Which thickness of a film with (11-20) faces puts the electron affinity of ZnCdTeSe (R3m) at 4.389 eV, allowing 0.020 eV either way? Runs with PBE in the unnamed code provide the answer. Runs were possible at a fixed set of values, namely 6.6, 10.9, 15.3 and 19.7 Å.

The first run, at 10.9 Å, gives 4.134 eV.

The value is too low. One run cannot tell us the direction, so we try 15.3 Å next. The result is 4.281 eV.

Right direction, not far enough. The search continues at 19.7 Å, which yields 4.376 eV.

It lies within the tolerance of the target. No further run is needed.